Screening of crystals that contain silicon for a target longitudinal speed of sound

It is to be found which of 11 crystals that contain silicon reaches a longitudinal speed of sound of 6.856 km/s to within 0.100 km/s. For this, PET-OMat-S calculations in UPET are run on one candidate at a time. Values of volume per atom from earlier calculations are given below for each candidate.

\begin{tabular}{lrr}
\hline
candidate & structure & volume per atom (Å³) \\
\hline
ZnSiN2 & R-3m & 8.79 \\
VMn3Fe4Co4Si4 & P-43m & 11.08 \\
Hf2SiGe & Pmc2\_1 & 17.81 \\
Fe2SiGe & P2\_1 & 11.78 \\
Si6GeSn5 & P31m & 26.82 \\
TiSiS4 & I4\_1/amd & 19.69 \\
ZrTi3Si4 & Cmc2\_1 & 15.73 \\
PdPtSiGe & Pm & 15.99 \\
TiTaSi3Ge & C2 & 14.89 \\
Zr3VRuMoSi3 & Pm & 16.43 \\
Si4GePbN8 & I-4 & 11.23 \\
\hline
\end{tabular}

For crystals that contain silicon, it is known from earlier results that a larger volume per atom mostly goes with a lower longitudinal speed of sound. Candidates are chosen with this in mind.

1. A first calculation was made for PdPtSiGe, giving 4.459 km/s.
2. The value is too low. The search moves to a smaller volume per atom. For ZnSiN2, with 8.79 Å³, the result is 7.525 km/s.
3. From a straight line through the last two points, the target is expected at a volume per atom of about 10.36 Å³. The run was made for VMn3Fe4Co4Si4, whose volume per atom of 11.08 Å³ is closest, giving 6.821 km/s.

With this result, the crystal sought is identified, and the search is stopped.